Which of 11 films that contain tellurium has an ionisation energy of 4.5 eV, within 0.1 eV? We calculate the ionisation energy for one candidate at a time, using HSE06 in VASP 6.6.1. Before these calculations, the structures had been relaxed with a different method, PBEsol. We already have the band gap for each candidate from earlier calculations. Here they are.

| candidate | crystal structure | film | band gap (eV) |
|---|---|---|---|
| Zn2CdTe2Se(11-20) | P3m1 | 6.4 Å | 2.50 |
| LaTeF(100) | P4/nmm | 8.5 Å | 2.30 |
| KNaLi2Te2(110) | Pmma | 9.3 Å | 2.82 |
| Ge3Te2S(010) | Cm | 4.0 Å | 1.19 |
| LiSbTe2(11-20) | R-3m | 8.5 Å | 1.06 |
| GeSn2Te2S(11-20) | P3m1 | 8.4 Å | 1.00 |
| KInTe2(101) | I4/mcm | 11.1 Å | 1.97 |
| Pb2TeS(11-20) | R-3m | 8.7 Å | 1.65 |
| Mg2Zn2TeSe3(11-20) | – | 8 Å, Te at the surface | 3.18 |
| Sn2Sb2Te4Se(010) | Cm | 12.2 Å | 0.51 |
| CdPbTe2(11-20) | R-3m | 8.8 Å | 1.12 |

The choice was guided by earlier results for films that contain tellurium. In that group, those with a larger band gap mostly have a higher ionisation energy.

The search begins with KInTe2(101). Its ionisation energy is 5.2 eV.

Since the result is too high, we look for a smaller band gap. GeSn2Te2S(11-20) has 1.00 eV. Its result is 4.9 eV.

This is too high. So we pick a crystal with a smaller band gap: Sn2Sb2Te4Se(010), with 0.51 eV. It gives 4.5 eV.

That matches the target of 4.5 eV within the tolerance. The search ends with this crystal.